The target is a volume per atom of 10.76 Å³ for FeCo6 (R-3m), with a tolerance of 0.02 Å³. The setting varied is the biaxial strain in the (0001) plane. Each run uses PBEsol in the unnamed code. The set of possible settings was limited to -0.75, 0, +0.75 and +1.5 %.

The first run, at -0.75 %, gives 10.41 Å³. The value obtained so far is too low. Since stretching a crystal usually gives it more volume, the search moves to +0.75 %. This run gives 10.63 Å³. A straight line through the last two runs reaches the target at about +1.64 %. The nearest available setting is +1.5 %. It gives 10.75 Å³. The tolerance is met, and the search stops after three runs.